In this section, the biaxial strain in the (001) plane was sought at which the mean nearest-neighbour distance of Sr2CaMgCu4Sb4 (C2/m) reached 2.7606 Å to within 0.0008 Å. The runs were made with PET-OMAD-S in UPET 0.3.1. Calculations could be performed at -1, -0.5, 0, +0.5 and +1 %, and at these settings alone.

The value obtained in the first run, at 0 %, was 2.7525 Å. So far the result had been too low. It is known that stretching a crystal usually moves its atoms apart. The search therefore moved to +1 %, and this gave 2.7608 Å. Since the value was within the tolerance, the search concluded, having required two runs in all. Interpolating between the runs, exactly 2.7606 Å would have been reached at about +0.976 %.